## The density of HfO2 (P4_2/nmc) as the strain along [001] under uniaxial stress is varied

Using PET-OMAD-S in UPET, we searched for the strain along [001] under uniaxial stress at which HfO2 (P4_2/nmc) has a density of 10.865 g/cm³, within 0.020 g/cm³. Only -2, -1, 0, +1 and +2 % are available as settings for the runs.

The first run, at 0 %, gives 10.725 g/cm³. It is known that stretching a crystal usually lowers its density. The result so far was too low, so the next setting was -2 %. This gave 10.896 g/cm³. The target lies between the results at -2 % and 0 %. The next run is at -1 %, between the two. It gives 10.809 g/cm³. No setting met the tolerance. The target of 10.865 g/cm³ lies between the results for -2 % and -1 %, which are neighbouring settings, but neither result is close enough. The closest is -2 %, with 10.896 g/cm³. A straight line between the two results reaches the target at about -1.6 %.